## Finding the pressure that sets the volume per atom of BiPO4 (Cmcm)

We look for the pressure at which BiPO4 (Cmcm) has a volume per atom of 12.88 Å³, within 0.06 Å³. The runs use PBEsol in VASP 6.6.1. Calculations exist for 0, 3, 6 and 12 GPa and for no other settings.

The first run, at 0 GPa, gives 13.30 Å³. The value so far is too high. Since pressure lowers the volume per atom, the next setting is 3 GPa. It gives 12.89 Å³. This lies within the tolerance of the target. The search took two runs.